Sought is a crystal among 13 crystals of space group I-4 whose effective hole mass is 0.658 mₑ (within 0.040 mₑ). Candidates are calculated one after the other with PBEsol, using the unnamed code.

The minimum direct gap of each candidate, known from earlier calculations, is listed in the table below.

```
candidate   minimum direct gap (eV)
MgCdGe2P4                      1.32
BeCd4Se5                       0.95
BeAg2SnS4                      0.85
NbInS4                         1.22
ZrZnCu2Se4                     1.15
In5AsP4                        0.37
Ga5AsP4                        1.52
KAuRe2O8                       1.34
Si4SnC5                        2.06
Ba2SiGeN4                      2.57
GaInHgTe4                      0.62
Na2GaInS4                      2.23
CdCuAgSiS4                     0.90
```

Among crystals of space group I-4, a larger minimum direct gap has mostly been found together with a larger effective hole mass in earlier results. The choice of the next candidate was guided by this. The search is started with In5AsP4. Its effective hole mass is found to be 0.079 mₑ. With the result below the target, GaInHgTe4 is calculated next, as its minimum direct gap of 0.62 eV is larger. This yields 0.127 mₑ. The value lies below the target, and a candidate with a larger minimum direct gap is taken: BeCd4Se5 (0.95 eV), which gives 0.220 mₑ. Following a straight line through the last two results, a minimum direct gap of about 2.50 eV should fit. Ba2SiGeN4, with 2.57 eV, is the nearest remaining and gives 1.042 mₑ. The linear estimate from the last two results is a minimum direct gap of about 1.81 eV. The remaining candidate nearest to that is Si4SnC5, at 2.06 eV, and it gave 0.480 mₑ. Fitting a straight line to the last two results gives a minimum direct gap of about 2.22 eV. So Na2GaInS4 is next, at 2.23 eV. Its result is 0.636 mₑ. The target of 0.658 mₑ is met within the tolerance, so this crystal is the one that was looked for.